**Search over biaxial strain in the (010) plane for a chosen volume per atom in Si2N2O (Cmc2_1)**

The volume per atom of Si2N2O (Cmc2_1) is to be brought to 12.65 Å³ (tolerance 0.03 Å³) by varying the biaxial strain in the (010) plane. Each run uses PBEsol in VASP 6.6.1. Available settings for the runs: 0, +1.2, +2.4 and +3.6 %. No other values can be run.

Run 1, at 0 %, gives 12.00 Å³. The value is too low. Stretching a crystal usually gives it more volume, so the search moves to +1.2 %, which gives 12.22 Å³. Straight-line estimate: +3.5 %. Next run at the nearest available setting, +3.6 %. Result 12.64 Å³. That meets the target 12.65 Å³ within tolerance. Search stopped after three runs.